### Al2Cu (I4/mcm): the thickness of a film with (101) faces that gives a chosen work function

For Al2Cu (I4/mcm), the thickness of a film with (101) faces is sought at which the work function equals 4.321 eV to within 0.006 eV. The runs use PBEsol in SIESTA. The crystal structures had been relaxed beforehand with PBE. Calculations can be done at 3.8, 5.7, 7.6 and 9.5 Å and at no other setting.

The search begins at 3.8 Å, with a result of 4.267 eV. A value that is too low at the outermost setting leaves a single direction open. The search therefore continues with 7.6 Å and obtains 4.337 eV. The target lies between the results at 3.8 Å and 7.6 Å, so the next run is at 5.7 Å, between them. It gives 4.322 eV. With this value the target of 4.321 eV is met, and no further run is needed.